## Locating the share of O replaced by S at which Ba3Sr3Pb2O2 (P-4m2) attains a given lattice parameter a

To establish the share of O replaced by S that gives Ba3Sr3Pb2O2 (P-4m2) a lattice parameter a of 5.413 Å (tolerance 0.010 Å), a series of SevenNet-0 calculations was performed with SevenNet. Runs are available at 0, 25, 50 and 75 % and at no other settings.

The first run was performed at 50 % and gave 5.578 Å.

With the value too high and only one run available, the direction was uncertain, so a second calculation was carried out at 0 %. It gave 5.414 Å.

The result is within the tolerance, and no further runs were needed. In total the search took two runs.